For NiPdSi2 (P2_1/m), the biaxial strain in the (001) plane giving an in-plane stress of −1.099 GPa, to within 0.200 GPa, was sought through a series of calculations with PET-OMAD-S in UPET 0.3.1. The available settings were limited to -1, -0.5, +0.5 and +1 %, and no runs were made at other values.

Starting at +0.5 %, the calculation returned 1.129 GPa. −0.5 % was tried next and gave −1.138 GPa. It had been chosen because the value was too high and because more stretching needs more tensile stress. This lay within the tolerance, and no further settings were tried. An interpolation between the runs gave about −0.483 % as the setting for exactly −1.099 GPa.